The question addressed here is what pressure gives Ge2Sn2Se3S (Pm) a band gap of 0.344 eV, within 0.020 eV. It is answered by a sequence of G0W0@PBE calculations in VASP. The crystal structures had been relaxed with r2SCAN+rVV10 before these calculations were performed. Calculations are available only at the following settings: 0, 1.5, 3 and 4.5 GPa.

The search begins at 0 GPa, where the result is 0.769 eV.
At the extreme setting used first, the value was too high. This leaves only the settings on one side to be tried. The run at 3 GPa gives 0.448 eV.
From the last two runs, a linear estimate puts the target at about 4.0 GPa. Of the settings available, 4.5 GPa lies closest, and there the result is 0.337 eV.
With this result inside the tolerance, the search is complete after three runs.

For reference, all runs are summarised below in chronological order.

| pressure (GPa) | band gap (eV) |
|---|---|
| 0 | 0.769 |
| 3 | 0.448 |
| 4.5 | 0.337 |